Calculations with GLLB-SC in GPAW 26.7.0 are used to find which of 12 crystals that contain strontium has an effective electron mass of 0.470 mₑ. Candidates are taken one by one, and a deviation of up to 0.020 mₑ is accepted. The structures were relaxed with a different method, PBEsol, before these calculations.

The minimum direct gap of each candidate is known from earlier calculations:

| candidate | structure | minimum direct gap (eV) |
|---|---|---|
| Sr2ZnN2 | I4/mmm | 2.36 |
| SrH2 | Pnma | 6.89 |
| SrPbNF | R3m | 3.16 |
| SrIF | P6_3/mmc | 6.40 |
| SrAlGeH | P3m1 | 2.08 |
| SrMgSe2 | R-3m | 4.53 |
| Sr2SeSO2 | Cc | 2.55 |
| SrMgF4 | R-3m | 11.81 |
| SrCdF4 | R-3m | 8.18 |
| Sr3GeTe | P3m1 | 1.56 |
| SrCO3 | Pnma | 7.87 |
| Sr2BN2Cl | R-3m | 5.65 |

Among crystals that contain strontium, a larger minimum direct gap mostly goes with a larger effective electron mass, according to earlier results. The search uses this as a guide. For a start, SrPbNF is taken. Its effective electron mass is 0.337 mₑ. Since the value is too low, SrMgSe2 is chosen next for its larger minimum direct gap, 4.53 eV. It gives 0.419 mₑ. Joining the last two results by a straight line suggests a minimum direct gap of about 5.38 eV. Sr2BN2Cl, at 5.65 eV, is the nearest remaining candidate and gives 0.470 mₑ. That matches the target of 0.470 mₑ, so this is the crystal sought. The search stops here.